My question here is simple: what share of Na replaced by Ag brings the density of NaLiS (half-Heusler) to 1.724 g/cm³, give or take 0.100 g/cm³? To find out, I ran PBE calculations in GPAW. I could only run the calculations at 0, 25, 50, 75 and 100 %, so the answer has to come from those settings.

I began with 25 %, which gives 2.373 g/cm³. The result is too high, and I do not yet know which way to turn. At 75 %, I get 3.755 g/cm³. Drawing a straight line through the last two results, I expect the target near 2 %. I ran the closest available setting, 0 %, and got 1.720 g/cm³. That result lies within the tolerance, so three runs were all it took.